## Which biaxial strain in the (001) plane brings Ba2HfTiO6 (Fm-3m) to the set maximum zone-centre phonon frequency without LO shift

This search looks for the biaxial strain in the (001) plane that brings the maximum zone-centre phonon frequency without LO shift of Ba2HfTiO6 (Fm-3m) to 803 cm⁻¹, within 4 cm⁻¹, using PBEsol in the unnamed code. Possible settings: -3, -2, -1 and 0 % only.

Starting at 0 %: 785 cm⁻¹. Result too low at the extreme setting used first. Only one side is left to try, starting with −2 %: 829 cm⁻¹. A linear estimate from the last two runs points to about −0.8 %. The closest available setting, −1 %, gives 804 cm⁻¹. The search ends with this run, as the result lies within the tolerance.